At which pressure does the static permittivity of Ca2VN3 (C2/c) reach 16.33, within 0.06? We answer this with calculations using PBEsol in the unnamed plane-wave code. One practical point before we go on: calculations can be done only at 0, 2, 4 and 6 GPa.

We start at 0 GPa and get 17.30. Here is what we know so far: the first run used the end of the range, and its value is too high. The remaining settings all lie on one side of it. Trying 2 GPa next, we get 16.77.

The linear estimate from the last two runs is about 3.7 GPa. The closest setting we can use is 4 GPa, which gives 16.35. Good, that lies within the tolerance of the target value. The search ends here.